## Finding the strain along [111] under uniaxial stress that gives ZrN (rock salt) a chosen Fermi velocity

Suppose we want the Fermi velocity of ZrN (rock salt) to be 10.12 ×10⁵ m/s, within 0.02 ×10⁵ m/s. At which strain along [111] under uniaxial stress does this happen? We find out through calculations with PBEsol, run in VASP. Only 0, +1, +2 and +3 % are available as settings for the runs, and any answer must be chosen from among them.

The first run is made at 0 % and gives a value of 10.42 ×10⁵ m/s. Since the first run sat at the edge of the available settings and its value was too high, all remaining candidates lie on one side. Of these, +1 % comes next, and it gives 10.29 ×10⁵ m/s.

The last two runs define a straight line that crosses the target at around +2.3 %. At +2 %, the closest setting to that, the result is 10.11 ×10⁵ m/s. The result lies within the tolerance, which means the search is finished. Reaching 10.12 ×10⁵ m/s took three runs.